Finding the pressure that gives Sr2TiIrS6 (I4/m) a chosen mean nearest-neighbour distance

What pressure brings the mean nearest-neighbour distance of Sr2TiIrS6 (I4/m) to 2.464 Å? We accept anything within 0.002 Å and find it with PET-OMat-S calculations in UPET. The list of possible settings is short: 0, 1.5, 3 and 6 GPa. Nothing outside that list can be run.

First we try 0 GPa. The result is 2.512 Å. The result is too high. It helps to recall that pressure usually brings the atoms closer together. Following that, we try 1.5 GPa, which gives 2.498 Å.

A straight line through the two most recent points crosses the target at about 5.1 GPa. Running at the nearest setting, 6 GPa, gives 2.463 Å. That is within the tolerance of the target, so the search ends here.